**Adjusting share of B replaced by Al to reach a set lattice parameter c for BN (wurtzite)**

At which share of B replaced by Al does the lattice parameter c of BN (wurtzite) reach 4.416 Å, within 0.070 Å? This is answered with PET-OMAD-S+D3(BJ) calculations in UPET. Calculations can be carried out only at the following settings: 0, 16.7, 66.7, 83.3 and 100 %.

Starting at 16.7 %, the result is 4.280 Å. Since the value is too low and a single run gives no direction, a second run follows at 66.7 %, giving 4.613 Å. Since 16.7 % and 66.7 % are adjacent settings whose results enclose the target of 4.416 Å, no further setting can be tried, and neither result is within the tolerance. The closest value is 4.280 Å, from 16.7 %. By linear interpolation, the target would be reached at about 37 %.